**Which of the crystals of the Cu3Au type has the wanted minimum optical phonon frequency**

Problem: which of 14 crystals of the Cu3Au type has a minimum optical phonon frequency of 119.5 cm⁻¹, to within 5.0 cm⁻¹? We calculate the minimum optical phonon frequency with PBE in VASP, one candidate at a time. Before starting, it helps to collect what earlier calculations tell us about the mean nearest-neighbour distance of each candidate:

| candidate | mean nearest-neighbour distance (Å) |
|---|---|
| TiPd3 | 2.77 |
| Al3In | 3.01 |
| ZrAl3 | 2.90 |
| CrIr3 | 2.70 |
| Ag3Ru | 2.87 |
| AgSn3 | 3.30 |
| MnPt3 | 2.78 |
| Zn3Au | 2.80 |
| Ni3Si | 2.48 |
| CoCu3 | 2.55 |
| Nb3Si | 2.87 |
| Co3Ru | 2.53 |
| HfAg3 | 3.00 |
| NbRh3 | 2.75 |

Among crystals of the Cu3Au type, a larger mean nearest-neighbour distance has so far mostly gone with a lower minimum optical phonon frequency. This guides the choice of the next candidate. The first calculation, for Zn3Au, gives 70.9 cm⁻¹. With the value too low, the next choice is CoCu3, which has a smaller mean nearest-neighbour distance of 2.55 Å and gives 165.6 cm⁻¹. Fitting a straight line to the last two results points to a mean nearest-neighbour distance of about 2.67 Å. The nearest candidate left is CrIr3 with 2.70 Å, and we find 120.2 cm⁻¹. So this is the crystal we were looking for.